## MgZn5O6 (R3): in-plane stress against biaxial strain in the (10-10) plane

The question is what biaxial strain in the (10-10) plane brings the in-plane stress of MgZn5O6 (R3) to −2.28 GPa, give or take 0.50 GPa. It is settled by PBEsol calculations in VASP. Runs are possible only at -3, -1.5, +1.5 and +3 %.

At +1.5 %, the first calculation gives 2.84 GPa.

−1.5 % is tried next because the value so far is too high and more stretching needs more tensile stress. The result is −2.52 GPa.

That meets the target of −2.28 GPa within the tolerance, so no further runs are needed.